# Volume per atom of GeSnSe4 (I-4) as a function of biaxial strain in the (001) plane

The biaxial strain in the (001) plane at which GeSnSe4 (I-4) has a volume per atom of 32.57 Å³ (tolerance 0.04 Å³) is determined from a series of PBE calculations with CP2K. Calculations are available only at -0.75, 0, +0.75 and +1.5 %.

At 0 %, the calculation yields 32.09 Å³. It is known that stretching a crystal usually gives it more volume. As the value so far is too low, the search continued with +0.75 %. The result was 32.33 Å³.

By a linear estimate from the two latest runs, the target lies at about +1.50 %. The run is made at +1.5 %, the nearest possible setting, and gives 32.56 Å³. This is within the tolerance of the target, and the search ends.